Here we're looking for the volume per atom that gives B (diamond) a pressure of 27 GPa, within 1 GPa. The calculations are done with RPBE in VASP 6.6.1. Keep in mind that the choices are 7.456, 7.794, 8.133 and 8.472 Å³. We can't do a run at any other setting.

We start at 8.133 Å³ and get 7 GPa.

So far the result is too low. The physics helps here: a smaller volume means a higher pressure. Following that, we pick 7.456 Å³, which comes out at 27 GPa.

That lands inside the tolerance around the target of 27 GPa, so we stop.